Task: search 10 crystals that contain fluorine for a refractive index of 1.826 within 0.010, running PBE in Quantum ESPRESSO 7.5 for one candidate at a time. All crystal structures had first been relaxed with PBEsol.

From earlier calculations, the candidates have the following values of band gap.

| candidate | band gap (eV) |
|---|---|
| CaF2 (fluorite) | 7.45 |
| ScF3 (ReO3 type) | 6.31 |
| LiF (rock salt) | 9.20 |
| KMgF3 (cubic perovskite) | 7.37 |
| PbF2 (fluorite) | 4.43 |
| SrF2 (fluorite) | 7.07 |
| Cs2BrF (Heusler) | 4.97 |
| BaF2 (fluorite) | 6.86 |
| TiNF (half-Heusler) | 1.62 |
| BeF2 (rutile) | 9.14 |

Guide: in earlier results for crystals that contain fluorine, the refractive index is mostly lower where the band gap is larger.

First, Cs2BrF. Its refractive index comes out as 1.682. Since the value is too low, PbF2 follows, its band gap being smaller at 4.43 eV. It yields 1.824. The search ends here: this crystal is the one sought, after two runs.